**A wanted band gap for SnSe2 (single layer) by adjusting the biaxial strain in its plane**

The question is which biaxial strain in its plane gives SnSe2 (single layer) a band gap of 1.408 eV, with a tolerance of 0.008 eV. HSE06 calculations in VASP 6.6.1 settle it. The structures used here had earlier been relaxed with PBEsol. The available settings are -1.5, 0, +1.5 and +3 %. No other setting can be run.

At 0 %, the first calculation gives 1.472 eV. Since the result is too high and a single run says nothing about direction, +1.5 % is tried next. The result is 1.528 eV. A linear estimate puts the target at roughly -1.7 %, so the next run is at -1.5 %, the closest setting. It gives 1.407 eV. That result is within the tolerance, and the search stops after three runs.